Here we search 12 crystals of space group P-3m1 for one with a band gap of 0.326 eV, accepting a deviation of 0.040 eV. The calculations, made one candidate at a time, use PBE in CP2K 2026.2. It should be mentioned that the crystal structures were taken from an earlier relaxation with rev-vdW-DF2.

The following table lists the known mean atomic mass of each crystal.

| candidate | mean atomic mass (u) |
|---|---|
| TiSnS4 | 49.14 |
| ZrSnS4 | 56.36 |
| Mo2SnTe6 | 119.58 |
| HfSnS4 | 70.91 |
| HfPtSe2S2 | 99.27 |
| VPtSe2S2 | 78.01 |
| NiO2 | 30.23 |
| PtO2 | 75.69 |
| Hf3Te2Se4 | 122.95 |
| TiWTe3S | 107.76 |
| Ge2Sb2Te5 | 114.09 |
| ZrTaTe4 | 130.43 |

To choose among the candidates, we can draw on earlier results for crystals of space group P-3m1. In these, crystals with a higher mean atomic mass mostly have a smaller band gap.

To begin with, we calculate NiO2 and find a band gap of 0.776 eV. Because this is too high, the next run is for ZrSnS4, a crystal with a higher mean atomic mass (56.36 u). It yields 0.794 eV. Contrary to the rule of thumb, ZrSnS4 moves the result away from the target. We should keep in mind that other factors besides the mean atomic mass play a part. Since the value is too high, the next candidate should have a higher mean atomic mass. We take HfPtSe2S2 (99.27 u) and find 0.321 eV. This is the crystal we were looking for, and the search ends here after three runs.